We ask at which biaxial strain in the (0001) plane the minimum direct gap of BiFeO3 (R3c) reaches 3.571 eV, within 0.006 eV. We answer this with HSE06 calculations in the unnamed plane-wave code. Calculations are available only at -3, -2, -1 and 0 %.

Our first run uses -2 % and returns 3.650 eV. This is above the target. We probe a second setting, 0 %, to find the trend. The result is 3.567 eV. This is within the tolerance, so no further run is needed.